It is to be determined at which biaxial strain in its plane the work function of NbSnSe4 (single layer) reaches 5.55 eV, within 0.01 eV. This is answered by calculations with PBEsol in GPAW. The available settings are limited to 0, +1, +2 and +3 %, and no runs are possible at other values.

The initial setting is +1 %, for which the calculation gives 5.43 eV.
Because a single run gives no indication of how the setting should be changed to raise the value, a second run is performed at +2 %. The result is 5.50 eV.
The last two runs are joined by a straight line, which meets the target at roughly +2.7 %. A run at +3 %, the nearest available setting, yields 5.55 eV.
This result is accepted as within the tolerance, and the search is concluded.